**Screening crystals of space group R-3 that contain oxygen by longitudinal speed of sound**

Calculations with PET-OMat-S in UPET 0.3.1 are run on one candidate at a time to find which of 13 crystals of space group R-3 that contain oxygen has a longitudinal speed of sound of 5.54 km/s, within 0.08 km/s.

Each candidate's mean atomic mass was already known, and these values are collected below.

| candidate | mean atomic mass (u) |
|---|---|
| ZnNiC2O6 | 24 |
| MnNiC2O6 | 23 |
| KV2SbO8 | 33 |
| MgOsO3 | 53 |
| Li8TaO6 | 22 |
| HfCoO3 | 57 |
| HfZnO3 | 58 |
| Ba2Zr2Hf3O12 | 62 |
| FeNiC2O6 | 23 |
| AlRuBi2O6 | 64 |
| Li2TaSbO6 | 41 |
| Li2NbSbO6 | 32 |
| Li2NbBiO6 | 41 |

Among crystals of space group R-3 that contain oxygen, earlier results indicate that a higher mean atomic mass mostly goes with a lower longitudinal speed of sound, so the search was steered by the mean atomic mass of each candidate. The search starts with Li2NbBiO6, whose longitudinal speed of sound comes out at 6.05 km/s. Since the value lies above the target, the search moves to a higher mean atomic mass and takes MgOsO3 (53 u), which yields 5.66 km/s. The last two results, joined by a straight line, point to a mean atomic mass of about 57 u. Since HfCoO3 comes nearest among those left, with 57 u, it is calculated next and gives 5.34 km/s. For this search, the expected mean atomic mass lay between 53 u and 57 u, as indicated by the results so far and by the rule used to choose candidates. Since no untried candidate has a mean atomic mass in that window, the search was ended there. The closest value came from MgOsO3, at 5.66 km/s.